### Finding a crystal with a target effective electron mass among crystals that contain selenium

Which of the 11 crystals that contain selenium has an effective electron mass within 0.01 mₑ of 0.18 mₑ? I calculated the candidates in turn with r2SCAN+rVV10, using VASP. Structural relaxation was carried out separately, with r2SCAN, prior to these calculations. For each candidate, the band gap from earlier calculations is as follows.

| candidate | band gap (eV) |
|---|---|
| ZnCd2HgSe4 (P3m1) | 0.495 |
| Ca3SeS2 (P-6m2) | 2.280 |
| Cd4Te3Se (P3m1) | 0.775 |
| MgZn7Se2S6 (P3m1) | 2.116 |
| Cd4TeSe2S (P3m1) | 0.413 |
| Zn3Te2Se (P3m1) | 1.126 |
| Zn3Cd3Te5Se (P3m1) | 0.715 |
| Zn3Cd2SeS4 (R3m) | 1.685 |
| MgZnSe2 (R3m) | 2.192 |
| GeSnSeS (R3m) | 0.400 |
| ZnIn4CdSe8 (C2) | 1.392 |

Earlier results for crystals that contain selenium show that those with a larger band gap mostly also have a larger effective electron mass, and this is used to guide the choice of candidates.

The first candidate is Zn3Cd3Te5Se, with a calculated effective electron mass of 0.12 mₑ. That is too low, so the next candidate should have a larger band gap: Zn3Te2Se, at 1.126 eV. It gave 0.13 mₑ. Since the result is below the target, I chose a crystal with a larger band gap, namely ZnIn4CdSe8 (1.392 eV), which gave 0.14 mₑ. Too low, so Zn3Cd2SeS4 was next, as its band gap of 1.685 eV is larger. The result was 0.16 mₑ. Draw a straight line through the last two points. It reaches the target at a band gap of roughly 1.978 eV. MgZn7Se2S6, at 2.116 eV, is the closest match left. It gives 0.18 mₑ. That matches the target of 0.18 mₑ, so this crystal is the one looked for.